Search among crystals that contain silicon for a target formation energy

The task is to find which of 11 crystals that contain silicon has a formation energy of −3.689 eV/atom, to within 0.100 eV/atom. The formation energy is calculated for one candidate at a time with PBE+U in VASP 6.6.1.

For each candidate, the volume per atom from previous calculations is tabulated below.

| candidate | volume per atom (Å³) |
|---|---|
| GdRh3Si7 (R-3c) | 15.4 |
| Mn3FeSi2O8 (P2_1) | 11.9 |
| RbGdSiS4 (P2_1) | 27.0 |
| Gd2Si2O7 (C2/m) | 13.8 |
| Eu2Ag3Si5 (Ibam) | 20.1 |
| K6FeSi2O8 (P-1) | 18.1 |
| Gd4Rh9Si5 (R-3m) | 16.8 |
| Cs2Mn3SiF12 (R-3m) | 17.1 |
| CaGd2Au7Si4 (Pnnm) | 19.4 |
| SrV2Si2O8 (P-3) | 15.3 |
| EuAu4Si2 (P4_2/mmc) | 19.5 |

Earlier results for crystals that contain silicon show that those with a larger volume per atom mostly have a higher formation energy. This guides the choice of candidates.

1. Starting with Eu2Ag3Si5, the formation energy comes out at −0.224 eV/atom.
2. Since the value is too high, the search moves to a smaller volume per atom and takes Gd2Si2O7 (13.8 Å³), which yields −3.626 eV/atom.

That matches the target of −3.689 eV/atom, so this is the crystal being looked for.